# Tuning the density of Ge2SiN4 (spinel) by biaxial strain in the (001) plane

At which biaxial strain in the (001) plane does the density of Ge2SiN4 (spinel) come to 5.66 g/cm³, within 0.01 g/cm³? We answer this with PET-OMat-S calculations in UPET. Runs are available at -2.25, -1.5, -0.75 and 0 % and at no other setting.

The first run, at −2.25 %, gives 5.83 g/cm³. With the value too high, the study turns to the side that the physics favours, because stretching a crystal usually lowers its density. It runs −1.5 % and obtains 5.77 g/cm³. A straight line through the last two runs reaches the target at about −0.13 %. The nearest available setting, 0 %, gives 5.66 g/cm³. The value is close enough to the target, so the search concludes after three runs.